At what pressure does the mean nearest-neighbour distance of Ge2Sn4Te3Se3 (P2/m) come to 2.9557 Å, give or take 0.0030 Å? This search answers the question with r2SCAN calculations run in VASP. Runs are available at 0, 1, 2 and 4 GPa and at no other settings.

The search opens with a run at 0 GPa, which gives 2.9764 Å. The value obtained so far is too high. Since pressure usually brings the atoms closer together, the next run uses 2 GPa, which gives 2.9388 Å. At 1 GPa, the available setting closest to the linear estimate of 1.1 GPa from the last two runs, the result is 2.9569 Å. That is within the tolerance, and the search stops here, after three runs in total.